### Screening crystals of space group R3 that contain oxygen by transverse speed of sound

Which of 11 crystals of space group R3 that contain oxygen has a transverse speed of sound of 2.128 km/s, within 0.070 km/s? The transverse speed of sound is calculated with SevenNet-l3i5 in SevenNet for one candidate at a time. Values of the mean nearest-neighbour distance for all candidates are available from earlier calculations and appear below.

| candidate | mean nearest-neighbour distance (Å) |
|---|---|
| AlGaIn2O6 | 1.9810 |
| CaSc2HfO6 | 2.0878 |
| LuScAlBiO6 | 2.0411 |
| ScRuBi2O6 | 2.1402 |
| Na2TaNbO6 | 2.0336 |
| CaSc2TiO6 | 2.0328 |
| KNaNb2O6 | 2.0640 |
| CdBiO3 | 2.2165 |
| Sc3AlGa4O12 | 1.9645 |
| CaSc2ZrO6 | 2.0997 |
| ZrTiNi2O6 | 1.9800 |

For crystals of space group R3 that contain oxygen, earlier results indicate that the transverse speed of sound is mostly lower where the mean nearest-neighbour distance is larger. The search uses this as a guide. The search starts with Na2TaNbO6, which gives 3.048 km/s. With the result above the target, CaSc2ZrO6 is chosen for its larger mean nearest-neighbour distance of 2.0997 Å. It gives 4.024 km/s. The result for CaSc2ZrO6 went the wrong way, which shows that the mean nearest-neighbour distance is not the only thing that counts. The search continues from here. Next, because the value is too high, comes CdBiO3, whose mean nearest-neighbour distance of 2.2165 Å is larger. Its result is 1.938 km/s. Too low a result calls for a smaller mean nearest-neighbour distance, and ScRuBi2O6, with 2.1402 Å, gives 2.176 km/s. Since this is within the tolerance of the target value, this crystal is the one that was looked for, found after four runs.